Among 14 crystals of four elements, we look for a maximum zone-centre phonon frequency without LO shift of 626.02 cm⁻¹, with a tolerance of 20.00 cm⁻¹. The maximum zone-centre phonon frequency without LO shift is calculated with PET-OMat-S in UPET, one crystal after another. The table below lists the mean nearest-neighbour distance of each candidate, taken from earlier calculations.

| candidate | mean nearest-neighbour distance (Å) |
|---|---|
| NaCrMoS4 (P2/m) | 2.47 |
| CrMoCN (P3m1) | 2.09 |
| TiTaNbCo9 (Amm2) | 2.54 |
| AlFeBi2O6 (R3) | 2.02 |
| GaB3As2N2 (Amm2) | 1.79 |
| Al6CoPtRh4 (P4/mmm) | 2.58 |
| AlAgPtRu (F-43m) | 2.70 |
| Sc2Nb2AgAu (Cm) | 2.97 |
| MnCd4Te4Se (R3m) | 2.77 |
| Si5SnPbC5 (P3) | 2.00 |
| Fe2CoNiB2 (Fmm2) | 2.13 |
| AlRu2BiO6 (R3) | 2.00 |
| Na2HfCoO4 (C2/m) | 2.18 |
| TiNiWMo (F-43m) | 2.67 |

For crystals of four elements, earlier results suggest that as the mean nearest-neighbour distance rises, the maximum zone-centre phonon frequency without LO shift tends to fall. That helps in choosing which candidate to try.

1. We start with AlFeBi2O6, which gives 665.32 cm⁻¹.
2. Too high, so we pick a larger mean nearest-neighbour distance. For CrMoCN, with 2.09 Å, we get 631.66 cm⁻¹.

So this is the crystal that matches the target of 626.02 cm⁻¹, and the search ends.